InCu4Au3Sn4 (P4mm): determination of the biaxial strain in the (001) plane required for a specified density

The aim is to establish, by PBE calculations in GPAW, the biaxial strain in the (001) plane at which the density of InCu4Au3Sn4 (P4mm) equals 9.98 g/cm³ to within 0.01 g/cm³. For this study, calculations are possible at -0.8, 0, +0.8 and +1.6 % and at no other setting.

A first calculation at 0 % yields 10.16 g/cm³. It is known that stretching a crystal usually lowers its density. As the present value is too high, the next run uses +0.8 %, which returns 10.07 g/cm³.

Drawing a straight line through the two most recent results puts the target near +1.60 %. At +1.6 %, the closest available setting, the result is 9.98 g/cm³. The result is within tolerance of the target of 9.98 g/cm³, and the search closes here.